A worked example: pressure and the lattice parameter c of InAg2 (P6_3/mmc)

Here we search for one setting. What pressure brings the lattice parameter c of InAg2 (P6_3/mmc) to 5.7570 Å? We accept any result within 0.0100 Å. The runs use VASP with PBE. The answer must come from the settings we can actually run. Those are 0, 2.5, 5 and 10 GPa, and only those.

We start at 0 GPa. The result is 5.8566 Å.

We are too high at the moment. Recall that pressure usually shortens the lattice parameters. This points us to 5 GPa, which gives 5.7368 Å.

The target lies between the results at 0 GPa and 5 GPa. So we try 2.5 GPa, which lies between them. It gives 5.7913 Å.

So the available settings are not fine enough. The target of 5.7570 Å falls between the results for 2.5 GPa and 5 GPa, two neighbours, and both miss. The closer result is for 5 GPa: 5.7368 Å. A linear estimate places the target at about 4.1 GPa.

The runs above are summarised below. Read the table from top to bottom to follow the order of work.

\begin{tabular}{lr}
\hline
pressure (GPa) & c (Å) \\
\hline
0 & 5.8566 \\
5 & 5.7368 \\
2.5 & 5.7913 \\
\hline
\end{tabular}